A band gap of 3.547 eV, to within 0.200 eV, is sought among 11 crystals that contain germanium. Each candidate in turn is calculated with MS2 in VASP 6.6.1. Each structure had first been relaxed with r2SCAN. The search is guided by the mean atomic mass, known for all candidates and given below.

| candidate | structure | mean atomic mass (u) |
|---|---|---|
| Si3Ge3N8 | Pm | 29.59 |
| ZrHfGe2O8 | Pm | 45.25 |
| Y2Ge2O7 | C2/m | 39.55 |
| SiGe3 | P2_1/m | 61.49 |
| ZnAg2GeTe4 | I-4 | 108.02 |
| Si5Ge4C | R3m | 44.30 |
| VW2Si3Ge3 | I4mm | 80.09 |
| MgHgGePbAs4 | I-4 | 100.55 |
| Si7Ge | R3m | 33.65 |
| ZrHf2GeO8 | C2/m | 54.07 |
| Ge3SnS4 | Pmmm | 58.10 |

In earlier results for crystals that contain germanium, a smaller band gap was mostly found where the mean atomic mass was higher. This relation, limited to crystals that contain germanium, is used to select candidates.

The first candidate is Si7Ge, with a band gap of 0.972 eV.

This is too low, so the next candidate has a lower mean atomic mass: Si3Ge3N8, with 29.59 u. It gives 3.685 eV.

This is the crystal sought, as its value is close enough to 3.547 eV.